Which biaxial strain in the (0001) plane brings the strain normal to the plane of Au3Pt2 (R-3m) to -1.152 %, within 0.200 %, can be answered with MACE-MPA-0 calculations in MACE 0.3.16, and that is what was done here. We can run the calculation at -2, -1, +1 and +2 % and at no other setting.

The first run, at +2 %, gives -2.477 %. The value so far is too low, and since a crystal that is stretched in a plane usually gets thinner across it, the next setting to try is +1 %, which gives -1.242 %. That is within the tolerance of the target, so the search stops here.